This memo describes a search for the biaxial strain in the (100) plane at which MgZn3O4 (Cm) has a volume per atom of 12.09 Å³, with a tolerance of 0.03 Å³. The calculations use PBE in the unnamed code. Calculations are available only at the following settings: -4.5, -3, -1.5 and 0 %.

The first run, at -3 %, gives 11.88 Å³. The value so far is too low. Since stretching a crystal usually gives it more volume, the next run uses 0 %, which gives 12.29 Å³. A straight line through the last two runs reaches the target at about -1.5 %. The nearest available setting is -1.5 %, which gives 12.09 Å³. The result is close enough to the target, and the search stops after three runs.

For reference, the complete set of runs is tabulated below in the sequence in which they were carried out.

| strain (%) | volume per atom (Å³) |
|---|---|
| -3 | 11.88 |
| 0 | 12.29 |
| -1.5 | 12.09 |